**Screening crystals that contain aluminium for a target Debye temperature**

This search looks for a crystal with a Debye temperature of 172.50 K, within 10.00 K, among 13 crystals that contain aluminium. Each candidate is calculated separately with PET-OMAD-S as implemented in UPET.

Known values of the mean atomic mass are available for all candidates and are given in the following table.

```
candidate             mean atomic mass (u)
Al3In2As5 (R3m)                      68.52
ScAl2InN4 (I-4)                      33.72
ScAlGa (Imma)                        47.22
AlIn2As2N (I-4m2)                    70.08
AlSn2N (P6_3/mmc)                    69.60
AlIn3Hg2Se8 (C2)                    100.31
TiTaAl2 (Pmmm)                       70.70
AlAgHg2Se4 (I-42m)                  106.49
Ta3Al5 (Pmmm)                        84.72
Al2In2SbAsP2 (Pm)                    67.78
Al2Au (antifluorite)                 83.64
YAlIn2N4 (P2/m)                      50.19
GaAlP2 (I-42d)                       39.66
```

The selection relies on a trend seen in earlier results for crystals that contain aluminium: a higher mean atomic mass mostly accompanies a lower Debye temperature.

For the first candidate, AlIn2As2N, the Debye temperature comes out as 309.64 K.

With the value too high, the next choice is Ta3Al5, whose mean atomic mass of 84.72 u is higher. The calculation gives 409.58 K.

The value for Ta3Al5 runs counter to the rule of thumb and moves away from the target. Factors other than the mean atomic mass evidently contribute, and further candidates are examined. Since the value exceeds the target, the search moves to a higher mean atomic mass and takes AlAgHg2Se4 (106.49 u). Its result is 173.77 K.

This meets the target within the tolerance, and the crystal sought is thus identified.